### Finding the biaxial strain in the (0001) plane that gives WMoTe2Se2 (P-6m2) a chosen minimum direct gap

We want the minimum direct gap of WMoTe2Se2 (P-6m2) to come to 0.93 eV, within 0.02 eV, and ask which biaxial strain in the (0001) plane achieves this. The answer comes from r2SCAN+rVV10 calculations in VASP. We did not relax the structures with the same method: that step had already been done with PBE+D3(BJ). Only the settings -1.2, 0, +1.2 and +2.4 % are open to calculation, and no values in between can be tried.

The first run, at +1.2 %, gives 0.78 eV. Too low, then. One point says nothing about direction, so we add a run at −1.2 % and obtain 1.10 eV. Drawing a straight line through the last two results, we expect the target at roughly +0.1 %. We run at 0 %, the closest available setting, and obtain 0.93 eV. That is close enough to the target of 0.93 eV, so we stop.